The target was a density of 4.3 g/cm³, within 0.2 g/cm³. The candidates were 15 crystals of space group Pmm2. I calculated one at a time, with PBE in CP2K 2026.2. Here are the candidates with their known mean atomic masses:

```json
[
  {"candidate": "Si5Pb3", "mean atomic mass (u)": 95.3},
  {"candidate": "Nb4ZnAl6Ag2Si3", "mean atomic mass (u)": 56.2},
  {"candidate": "NiIrSi2", "mean atomic mass (u)": 76.8},
  {"candidate": "ScTaPb2O6", "mean atomic mass (u)": 73.6},
  {"candidate": "BaZr2PbO6", "mean atomic mass (u)": 62.3},
  {"candidate": "ZrTiTaV", "mean atomic mass (u)": 92.7},
  {"candidate": "Sc2ZrAs2SeS", "mean atomic mass (u)": 63.1},
  {"candidate": "ZrTiPb2O6", "mean atomic mass (u)": 64.9},
  {"candidate": "ZrHf2Al", "mean atomic mass (u)": 118.8},
  {"candidate": "Si2SnC", "mean atomic mass (u)": 46.7},
  {"candidate": "AlBPN", "mean atomic mass (u)": 20.7},
  {"candidate": "CoPtSiGe", "mean atomic mass (u)": 88.7},
  {"candidate": "Sn2Pb2TeSeS2", "mean atomic mass (u)": 115.3},
  {"candidate": "Ag5AuSn2", "mean atomic mass (u)": 121.7},
  {"candidate": "TiMoSnC", "mean atomic mass (u)": 68.6}
]
```

For crystals of space group Pmm2, earlier results show a clear trend. A higher mean atomic mass usually means a higher density. So I picked candidates with that in mind.

I started with AlBPN, which gave 3.0 g/cm³. Too low. Next was Si2SnC, with a higher mean atomic mass of 46.7 u. The result was 4.3 g/cm³. This one fits, so I stopped here.